At which pressure does the volume per atom of Te2SO9 (Cmmm) come to 13.54 Å³? The tolerance is 0.07 Å³. To answer this, I ran PBE calculations in VASP 6.6.1. We were limited to runs at 0, 4, 8 and 16 GPa.

The first run, at 8 GPa, gives 12.69 Å³. So far the result is too low. Since pressure lowers the volume per atom, the next setting should be 4 GPa. The run with 4 GPa gives 13.09 Å³.

The last two runs define a straight line. This line reaches the target at roughly -0.5 GPa. The run at the nearest setting, 0 GPa, gives 13.57 Å³. This result is within the tolerance of the target. The search ends here.

The table below lists all runs described above, in the order they were made.

<table>
<tr><th>pressure (GPa)</th><th>volume per atom (Å³)</th></tr>
<tr><td>8</td><td>12.69</td></tr>
<tr><td>4</td><td>13.09</td></tr>
<tr><td>0</td><td>13.57</td></tr>
</table>